Screening mercury-doped crystals for a target substitution energy

Target: a substitution energy of 1.315 eV, within 0.300 eV, among 12 mercury-doped crystals. Candidates are computed in turn with SevenNet-0 in SevenNet.

Each candidate's distance to the site's neighbours, taken from earlier calculations:

```
candidate   crystal structure                      defect  mean distance to neighbours (Å)
AlCuSi2O6                C2/c  Hg-doped, cell of 40 atoms                             2.30
ScGaInN3                 P3m1  Hg-doped, cell of 24 atoms                             2.31
InAuSb2                  P3m1  Hg-doped, cell of 36 atoms                             2.89
AlGaAg2Se4                I-4  Hg-doped, cell of 32 atoms                             2.67
SrCdPI                   Pmm2  Hg-doped, cell of 32 atoms                             2.42
PbTe                rock salt  Hg-doped, cell of 32 atoms                             3.25
Ga2SeS2                I4_1md  Hg-doped, cell of 30 atoms                             2.63
InCuO2                   R-3m  Hg-doped, cell of 28 atoms                             2.41
AlBO3                    R-3c  Hg-doped, cell of 40 atoms                             2.27
AlGaInN3                 P3m1  Hg-doped, cell of 36 atoms                             2.22
TiNbAl12W2             I4/mmm  Hg-doped, cell of 32 atoms                             2.88
TaNbAl6                  C2/m  Hg-doped, cell of 48 atoms                             2.91
```

The choice is guided by earlier results for mercury-doped crystals: a larger distance to the site's neighbours has mostly come with a lower substitution energy. Starting with Hg-doped Ga2SeS2, the calculated substitution energy is 1.630 eV. To come down, the next choice is Hg-doped AlGaAg2Se4, whose distance to the site's neighbours of 2.67 Å is larger. It gives 1.359 eV. That matches the target of 1.315 eV, so this is the crystal sought, found after two runs.